**Screening of crystals of space group P4/nmm for a target elastic constant C44**

Which of 10 crystals of space group P4/nmm has an elastic constant C44 of 79.9 GPa within 3.0 GPa? Candidates are calculated one after the other with PBE in the unnamed plane-wave code.

Values of formation energy for each candidate, from earlier calculations, are listed below.

| candidate | formation energy (eV/atom) |
|---|---|
| NbPO5 | −2.466 |
| ScInN2 | −0.748 |
| InAlN2 | −0.248 |
| NaLaSO | −2.302 |
| HfTaN | −0.713 |
| LaZnSbO | −1.745 |
| LaAgBiSb | −0.694 |
| LaHS | −1.564 |
| TaNbN | −0.688 |
| ZrNiP2 | −0.982 |

Earlier results show that elastic constants C44 of crystals of space group P4/nmm mostly rise with their formation energies. The choice of candidates follows this.

For NaLaSO, the first candidate, the calculated elastic constant C44 is 14.4 GPa.

Below target. Next is ZrNiP2, with a higher formation energy (−0.982 eV/atom). Result: 80.8 GPa.

This crystal is the one sought, and the search ends.